This section identifies which of 13 crystals of space group C2/m has a density of 6.377 g/cm³, within 0.200 g/cm³. The density is calculated for one candidate at a time with PBE in Quantum ESPRESSO. For each candidate, the mean atomic mass is available in advance:

| candidate | mean atomic mass (u) |
|---|---|
| Y6ScInN8 | 50 |
| NiCu5 | 63 |
| KCu7O4 | 46 |
| ScInN2 | 47 |
| Ta3CrMo2N6 | 73 |
| HfSiO4 | 45 |
| Si3SnO8 | 28 |
| TiC3O8 | 18 |
| Si2Sn | 58 |
| Sc3In2N5 | 43 |
| Ag | 108 |
| ZrHf | 135 |
| Mn3CrO8 | 29 |

The choice of candidates rests on a trend seen in earlier results for crystals of space group C2/m, where a higher mean atomic mass mostly comes with a higher density.

Calculated first, Si3SnO8 has a density of 5.051 g/cm³. Since the result is too low, HfSiO4 is chosen next for its higher mean atomic mass (45 u). Its calculation yields 6.531 g/cm³. With its result inside the tolerance, this crystal is the one sought, and no further candidates are examined.